## Screening crystals that contain fluorine for a crystal with a given effective hole mass

We search among 15 crystals that contain fluorine for a crystal with an effective hole mass of 0.8 mₑ, within 0.1 mₑ. We calculate the effective hole mass for one candidate at a time with rev-vdW-DF2 in CP2K.

Earlier calculations give the following values of minimum direct gap for the candidates.

```
candidate   structure  minimum direct gap (eV)
GeF2       P2_12_12_1                      4.4
CdF2         fluorite                      3.4
BaCdAsF        P4/nmm                      1.0
SiSnS2F2       Pmn2_1                      1.7
BrF3           Cmc2_1                      2.1
SrSiS2F2       Pmn2_1                      2.6
SrClF          P4/nmm                      5.9
BaGeF4         P4/nmm                      4.0
MgF2         fluorite                      6.9
BaYSe2F        P4/mmm                      1.7
Hg2IF            I4mm                      2.4
Na2PtF6         P-3m1                      2.4
CaF2         fluorite                      7.3
PbIF           P4/nmm                      1.8
CsBiF4           R-3m                      4.6
```

The choice follows a trend from earlier results: among crystals that contain fluorine, a larger minimum direct gap mostly comes with a larger effective hole mass.

We start with CdF2 and obtain an effective hole mass of 2.7 mₑ. The result lies above the target, which points to BaCdAsF with its smaller minimum direct gap of 1.0 eV. It yields 0.4 mₑ. Since the result is too low, the next candidate has a larger minimum direct gap. PbIF (1.8 eV) gives 0.8 mₑ. This crystal fulfils the criterion, which concludes the search.